Which of 12 crystals that contain chlorine has a minimum direct gap of 4.613 eV, within 0.200 eV? We calculate the minimum direct gap for one candidate at a time with PBEsol+D3(BJ) in GPAW. We used crystal structures relaxed earlier with PBE. The candidates and their known mean atomic mass are as follows.

| candidate | structure | mean atomic mass (u) |
|---|---|---|
| Na2Pb2I3Cl3 | P-4m2 | 94.7 |
| RbClO3 | R3m | 33.8 |
| Mg2Cd2P2BrCl | C2 | 56.3 |
| SrMgCl4 | Cmc2_1 | 42.3 |
| Cs6Cl4O | R-3c | 86.8 |
| Ag2ICl | R-3m | 94.5 |
| LiCuCl2 | P3m1 | 35.3 |
| K2CuBiCl6 | Fm-3m | 56.3 |
| KBe2BCl2O3 | R32 | 20.8 |
| Na4BrCl3 | I4/mmm | 34.8 |
| BiSeCl | Pnma | 107.8 |
| Na2Ag2BrCl3 | Pmm2 | 56.0 |

Earlier work on crystals that contain chlorine suggests a helpful rule for them: where the mean atomic mass is higher, the minimum direct gap is mostly smaller. This guides the choice.

1. First up is KBe2BCl2O3, which gives 5.568 eV.
2. That is too high, so we turn to a crystal with a higher mean atomic mass: LiCuCl2, whose mean atomic mass is 35.3 u. It gives 0.973 eV.
3. A straight line through the last two results puts the target at a mean atomic mass of about 23.8 u. Of the remaining candidates, RbClO3 (33.8 u) comes closest, and it gives 5.422 eV.
4. Too high, so a higher mean atomic mass is called for. The next choice is Na4BrCl3, at 34.8 u, and it yields 4.521 eV.

It therefore matches the target of 4.613 eV, and the search is complete.